We ask what share of Cl replaced by I brings the mean nearest-neighbour distance of NaCl (rock salt) to 3.08 Å, allowing a deviation of 0.02 Å. The answer is sought through calculations with SevenNet-0 in SevenNet. At our disposal are runs at the settings 0, 33.3, 66.7, 83.3 and 100 % and at no others, and it is within this set that the answer has to be found.

Starting at 66.7 %, one obtains 3.02 Å. As the result is too low and one run is not enough to tell the direction, we try 83.3 % next, which gives 3.08 Å. This lies within the tolerance, and the search ends here.